Among 10 crystals that contain tantalum, we search for one whose volume per atom is 12.957 Å³ within 0.200 Å³. The candidates are calculated one by one with optB88-vdW, using VASP 6.6.1. The table below lists the mean atomic mass of each candidate, which is already known.

| candidate | structure | mean atomic mass (u) |
|---|---|---|
| TaP | I4_1md | 105.96 |
| TaMo | Cmmm | 138.45 |
| TaCo2Rh | P4/mmm | 100.43 |
| TaNbW2 | C2/m | 160.38 |
| TaNbC2 | R-3m | 74.47 |
| TaCo2Ru | P4/mmm | 99.97 |
| TaNbN2 | P4/mmm | 75.47 |
| TaP | WC type | 105.96 |
| TaAlNi2 | Heusler | 81.33 |
| TaNbW2 | Heusler | 160.38 |

For crystals that contain tantalum, earlier calculations show that the volume per atom is mostly larger where the mean atomic mass is higher. We made use of this trend when choosing candidates. The first candidate is TaNbC2, and its volume per atom comes out as 11.384 Å³. Since the value is too low, the next choice is TaCo2Ru, with a higher mean atomic mass of 99.97 u. Its result is 12.947 Å³. That matches the target of 12.957 Å³, and the search stops after two runs.